Which of 14 crystals that contain lithium has a basal-plane lattice thermal conductivity at 300 K of 25.5 W/(m K), within 0.9 W/(m K)? We calculate the basal-plane lattice thermal conductivity at 300 K one candidate at a time with r2SCAN in VASP.

For each candidate, the mean atomic mass is already available, as shown in the following table.

```
candidate           mean atomic mass (u)
LiBO2 (I-42d)                         12
Li2HfN2 (P-3m1)                       44
LiMgSb (P6_3mc)                       51
NaLi2LaP2 (P-3m1)                     40
LiGaO2 (I4_1/amd)                     27
LiAlC2O6 (R-3)                        15
NaLi2LaSb2 (P-3m1)                    70
LiIrS2 (P-3m1)                        66
Li2SnN2 (P-3m1)                       32
KLiZnTe2 (I-4m2)                      73
LiZnSb (P6_3mc)                       65
LiAlO2 (I4_1/amd)                     16
NaLi2LaBi2 (P-3m1)                    99
LiCdSb (P6_3mc)                       80
```

Since earlier results for crystals that contain lithium show a higher mean atomic mass mostly accompanying a lower basal-plane lattice thermal conductivity at 300 K, the search among them relied on this tendency. The first candidate is LiZnSb, whose basal-plane lattice thermal conductivity at 300 K comes out as 2.1 W/(m K). To raise the result, we choose a crystal with a lower mean atomic mass, LiBO2 at 12 u, which gives 31.2 W/(m K). Following a linear estimate of about 22 u for the mean atomic mass, we choose LiGaO2, the closest remaining candidate at 27 u, and obtain 11.1 W/(m K). A linear estimate from the last two results places the target near a mean atomic mass of 16 u, so we take LiAlO2, the closest remaining candidate at 16 u, which yields 25.4 W/(m K). This crystal therefore meets the target of 25.5 W/(m K), which completes the search after four runs.